Which of 8 sheets that contain tantalum has a work function of 4.833 eV, within a tolerance of 0.030 eV? To answer this, the work function is computed for each candidate in turn with PBE+D3(BJ) in VASP.

The table below lists the mean nearest-neighbour distance of every candidate, taken from earlier calculations.

| candidate | form | mean nearest-neighbour distance (Å) |
|---|---|---|
| TaMoSe2S2 | single layer | 2.4690 |
| TaSbSe4 | 2 layers | 2.6186 |
| Ta2Se3S | 2 layers | 2.5270 |
| TaIrTe4 | 2 layers | 2.7017 |
| TaSnSeS3 | single layer | 2.4923 |
| Hf2TaSe4S2 | 2 layers | 2.5697 |
| TaMoSe4 | 3 layers | 2.5538 |
| HfTaSe4 | 3 layers | 2.6138 |

In sheets that contain tantalum, a larger mean nearest-neighbour distance has usually been associated with a smaller work function. This observation, limited to sheets that contain tantalum, guides the order in which candidates are examined.

For TaMoSe2S2, the first candidate, the work function is found to be 5.634 eV. As the result is too high, HfTaSe4 is chosen next, its mean nearest-neighbour distance of 2.6138 Å being larger. It produces 4.840 eV. With this value the search is complete, as this crystal meets the requirement.